Among 10 films with (110) faces, we are looking for one with an ionisation energy of 6.38 eV, within 0.20 eV. We compute the ionisation energy for one crystal after another, using PBE0@PBE in GPAW. These calculations use structures that were relaxed with a different method, PBEsol.

Earlier calculations give us the band gap of every candidate, as listed here:

\begin{tabular}{lrrr}
\hline
candidate & crystal structure & film & band gap (eV) \\
\hline
InAlN2(110) & I-42d & 6.6 Å & 2.7 \\
SiCO4(110) & C222\_1 & 13.3 Å & 6.0 \\
K2PtCl6(110) & Fm-3m & 13.7 Å & 3.9 \\
NaC(110) & I4\_1/acd & 7.1 Å & 5.3 \\
Ta2O5(110) & Cmmm & 3.7 Å & 5.4 \\
PbTe(110) & rock salt & 13.6 Å & 1.8 \\
CdF2(110) & fluorite & 3.8 Å & 6.2 \\
GaP(110) & zinc blende & 11.5 Å & 2.4 \\
SiS2(110) & I-42d & 9.5 Å & 4.3 \\
MgWO4(110) & I4\_1/amd & 4.8 Å & 6.0 \\
\hline
\end{tabular}

Among films with (110) faces, earlier results show that a larger band gap mostly comes with a higher ionisation energy. This guides which candidate we try next.

The first candidate is MgWO4(110), which gives 8.97 eV.

The result exceeds the target, so a smaller band gap is needed. SiS2(110) has 4.3 eV and gives 7.86 eV.

A straight line through the last two results puts the target at a band gap of about 2.0 eV. Of the crystals left, PbTe(110) comes closest with 1.8 eV, and it gives 5.31 eV.

Linearly, the last two results point to a band gap near 2.8 eV. The closest candidate still open is InAlN2(110) at 2.7 eV, which gives 6.46 eV.

So this crystal is the one we wanted, and we are done.